The goal is a strain normal to the plane of −0.88 % for CaZnCdS3 (P3m1), give or take 0.20 %. The question is what biaxial strain in the (0001) plane gets there. We use PBE calculations in VASP 6.6.1 to find out. Runs were possible at a fixed set of settings only. These were -2, -1, +1 and +2 %.

At +2 %, the calculation gives −1.51 %. It is known that a crystal that is stretched in a plane usually gets thinner across it. With the value too low, the search turns to −1 %. The result there is 0.75 %.

A linear estimate puts the target at roughly +1.2 %. We try +1 %, the nearest setting, and get −0.76 %. This is close enough to the target of −0.88 %. The search stops after three runs.